The aim is a formation energy of -2.83 eV/atom (within 0.03 eV/atom) among 11 crystals that contain germanium. LDA calculations in SIESTA treat one candidate at a time. Previously calculated values of the volume per atom for all candidates are collected in the table that follows.

| candidate | volume per atom (Å³) |
|---|---|
| Ta6WGe7 (C2/m) | 16.980 |
| NbGe2Sb (P3m1) | 23.592 |
| Zr3Ta3Ge2C4 (P3m1) | 16.862 |
| CdGeAs2 (I-42d) | 24.511 |
| Mg2SiGeO6 (C2/m) | 8.504 |
| GeTeSe (P3m1) | 24.181 |
| Ni3RuSi3Ge (Pm) | 12.319 |
| GeSnS2 (R-3m) | 21.090 |
| GePbSeS (Pm) | 24.345 |
| Ge2Te (Cmcm) | 27.019 |
| HfSi2GeSe8 (P3m1) | 48.503 |

For crystals that contain germanium, earlier results show that a larger volume per atom mostly goes with a higher formation energy. This trend guides the choice of the next candidate.

We begin with GeTeSe, obtaining -0.05 eV/atom. Next is Mg2SiGeO6, whose volume per atom of 8.504 Å³ is smaller. Its result is -2.81 eV/atom. This crystal is the one sought, and the search ends after two runs.